## Tuning the mean nearest-neighbour distance of AlN (wurtzite) by pressure

We search for the pressure that brings the mean nearest-neighbour distance of AlN (wurtzite) to 1.8884 Å within 0.0010 Å, using PBE in VASP. Runs are available at 0, 2, 4 and 8 GPa and at no other setting.

At 0 GPa, the first calculation yields 1.9012 Å.

With the value too high, the study turns to the side that the physics favours, because pressure usually brings the atoms closer together. It runs 4 GPa and obtains 1.8887 Å. That meets the target of 1.8884 Å within the tolerance, and the search stops after two runs.